To find the pressure at which the density of InTe (rock salt) comes to 6.688 g/cm³ within 0.040 g/cm³, we ran r2SCAN calculations in the unnamed code. Runs were only possible at 0, 2, 4, 6 and 8 GPa.

Starting at 4 GPa, we obtained 7.160 g/cm³. Because pressure raises the density and the last result was too high, the next setting followed directly: 0 GPa. Its run gave 6.667 g/cm³. That result met the target of 6.688 g/cm³, and no further runs were made. Interpolating between the runs put the exact value of 6.688 g/cm³ at about 0.17 GPa.